# Search over biaxial strain in the (0001) plane for a chosen mean nearest-neighbour distance of CrWTe4 (P-6m2)

At which biaxial strain in the (0001) plane does the mean nearest-neighbour distance of CrWTe4 (P-6m2) come to 2.725 Å, within 0.002 Å? This was determined from rev-vdW-DF2 calculations in VASP. Apart from -1.2, 0, +1.2 and +2.4 %, no settings are accessible to the runs.

The first run, at 0 %, gives 2.712 Å. The value so far is too low. Since stretching a crystal usually moves its atoms apart, the next run uses +2.4 %, which gives 2.728 Å. The target lies between the results at 0 % and +2.4 %, so +1.2 % is tried next. It gives 2.720 Å. Between the adjacent settings +1.2 % and +2.4 %, the result passes through the target of 2.725 Å, but both values miss it by more than the tolerance. The best available setting is therefore +2.4 %, with 2.728 Å. A linear estimate puts the crossing at about +1.9 %.